### The band gap of crystals of space group R-3 and a search for a target value

Which of 12 crystals of space group R-3 has a band gap of 1.8 eV, within 0.1 eV? We calculate the band gap with WC in SIESTA, one candidate at a time. The structures used here come from an earlier relaxation with PBEsol. Here is the mean atomic mass of each candidate. These values are already known.

```
candidate    mean atomic mass (u)
Si                          28.09
BaMo6S8                     64.63
Li16Ta2P8O                  27.29
Li16Ta2N8O                  22.26
Li16Ta2As8O                 40.31
TaAl10Co                    42.48
TiZnO3                      32.25
LiNbS3                      39.21
ZrCuO3                      40.55
ZrMnO3                      38.83
Al3GaO6                     24.67
LiVF3                       22.98
```

Earlier results for crystals of space group R-3 show that those with a higher mean atomic mass mostly have a smaller band gap. We use this to guide the choice. The first candidate is LiNbS3. Its band gap comes out as 0.9 eV. That is too low. So next we pick a crystal with a lower mean atomic mass: Si, at 28.09 u. It gives 0.0 eV. The rule of thumb fails for Si. Its result is further from the target. Other things matter besides the mean atomic mass. We go on. We are below the target. So we look for a lower mean atomic mass. LiVF3, at 22.98 u, gives 2.1 eV. The linear estimate from the last two results is a mean atomic mass of about 23.71 u. Al3GaO6, at 24.67 u, is the nearest one left. Its result is 4.8 eV. For Al3GaO6, the value went the wrong way. The rule of thumb did not hold here. The mean atomic mass is only part of the story, so we continue. We are above the target. So we look for a higher mean atomic mass. Li16Ta2P8O, at 27.29 u, gives 1.8 eV. So the search ends here, after five runs. This is the crystal we wanted.